Finding the strain along [0001] under uniaxial stress that gives Pb8TeSeS6 (R-3m) a target band gap

The question addressed here is what strain along [0001] under uniaxial stress gives Pb8TeSeS6 (R-3m) a band gap of 0.41 eV, to within 0.01 eV. Each step is a calculation with PBE, carried out in VASP 6.6.1. The available settings are limited to -1.5, -1, -0.5 and 0 %.

A first calculation at 0 % returns 0.52 eV. The first run used a setting at one end of the available range, and its value was too high. Only settings on one side therefore remain, and the next is -0.5 %, which gives 0.50 eV. The direction was correct but the step too short. A run at -1 % returns 0.45 eV. Drawing a straight line through the last two results puts the target near -1.40 %. At -1.5 %, the nearest setting available, the value is 0.41 eV. The value is accepted, being within the tolerance, and the search ends.